This section searches 10 crystals of space group R-3c for a Debye temperature of 364.59 K, within 20.00 K. Calculations are done individually with MACE 0.3.16, using MACE-MPA-0.

Values of volume per atom for each candidate, from earlier calculations, are listed below.

| candidate | volume per atom (Å³) |
|---|---|
| Ga2O3 | 9.96 |
| In2O3 | 13.24 |
| AlInO3 | 10.25 |
| NbCu5 | 13.28 |
| Sc2O3 | 11.95 |
| Cs6I4O | 51.53 |
| Al2S3 | 17.57 |
| NbCuO3 | 11.58 |
| Al2O3 | 8.74 |
| ScBO3 | 10.31 |

For crystals of space group R-3c, earlier results indicate that a larger volume per atom mostly goes with a lower Debye temperature. The next candidate is chosen on this basis. For ScBO3, the first candidate, the calculated Debye temperature is 725.49 K. The result exceeds the target. The next candidate has a larger volume per atom: Al2S3 (17.57 Å³), which gives 527.74 K. Above target. Next is Cs6I4O, with a larger volume per atom (51.53 Å³). Result: 102.10 K. The search ends without a match. Based on the results so far and the selection rule, the wanted crystal should have a volume per atom between 17.57 Å³ and 51.53 Å³, but none of the remaining candidates falls in that range. The closest result was that of Al2S3, at 527.74 K.